## A crystal with a set Debye temperature, sought among crystals of the Cu3Au type

Using PW91 in SIESTA, we calculate the Debye temperature of one candidate after another from 10 crystals of the Cu3Au type until one comes within 9.00 K of 252.65 K. For each candidate, the volume per atom is already known from previous calculations. These values are collected below.

| candidate | volume per atom (Å³) |
|---|---|
| TaRu3 | 14.904 |
| TaIr3 | 15.100 |
| YIn3 | 25.201 |
| ZnPt3 | 15.192 |
| LiPt3 | 14.606 |
| NiCu3 | 11.509 |
| LuIn3 | 24.528 |
| Cu3Pt | 12.938 |
| Ni3Si | 10.775 |
| Pt3Pb | 17.870 |

Among crystals of the Cu3Au type, a larger volume per atom has mostly gone together with a lower Debye temperature in earlier results, and this is used to choose among the candidates. The search begins with Pt3Pb, for which the calculation gives 200.42 K. That is too low, so the next candidate is a crystal with a smaller volume per atom: ZnPt3, whose volume per atom is 15.192 Å³. It gives 257.51 K. This crystal meets the requirement, and the search is complete.